Search over share of Al replaced by Si for a prescribed lattice parameter a of Ta3Al5 (P4/mmm)

The aim here is to find the share of Al replaced by Si for which Ta3Al5 (P4/mmm) has a lattice parameter a of 3.92 Å, to within 0.01 Å. Calculations were carried out with UPET 0.3.1 at the PET-MAD-S 1.6 level. Runs are available at 0, 5, 10 and 20 % and at no other settings.

The initial setting of 10 % results in 3.87 Å.

Since the first value is below the target and its dependence on the setting is not yet known, a second run at 0 % was made. The result is 3.92 Å.

With 3.92 Å at 0 %, the target of 3.92 Å is reached. The search took two runs.